This search looks among 11 crystals of space group I-4m2 that contain sulfur for one with a minimum direct gap of 1.845 eV, within 0.080 eV. Candidates are calculated one by one with PBEsol in VASP. The table below shows the formation energy for each candidate. The values come from earlier calculations.

| candidate | formation energy (eV/atom) |
|---|---|
| Zn5SeS4 | -0.7796 |
| MgZn2S3 | -1.0033 |
| MgHg2S3 | -0.5822 |
| MgCd2S3 | -0.8835 |
| Zn2HgSe2S | -0.5258 |
| BeCd2Te2S | -0.4051 |
| Zn3Se2S | -0.7073 |
| MgZn2SeS2 | -0.9518 |
| Mg5Se2S3 | -1.3284 |
| Zn3Be2Se4S | -0.7267 |
| MgCd2Te2S | -0.5767 |

Earlier results for crystals of space group I-4m2 that contain sulfur show a trend. Those with a higher formation energy mostly have a smaller minimum direct gap. We use this to guide the choice. First, MgZn2SeS2 is calculated. The result is 1.931 eV. Too high. A crystal with a higher formation energy is next. Zn5SeS4 has -0.7796 eV/atom and gives 1.811 eV. This crystal meets the target. The search took two runs.